# Share of Te replaced by Se as a control on the ionisation energy of MoTe2 (single layer)

For MoTe2 (single layer), the goal is an ionisation energy of 4.888 eV within 0.020 eV, and the share of Te replaced by Se that gives it is sought through PBE calculations in VASP. The available settings were limited to 0, 33.3, 66.7 and 100 %.

The first run, at 66.7 %, gives 5.080 eV. Since the value is above the target and a single run gives no direction, a second run follows at 0 %, giving 4.876 eV. With this value inside the tolerance, the search stops after two runs. For exactly 4.888 eV, interpolation between the runs gives about 3.9 %.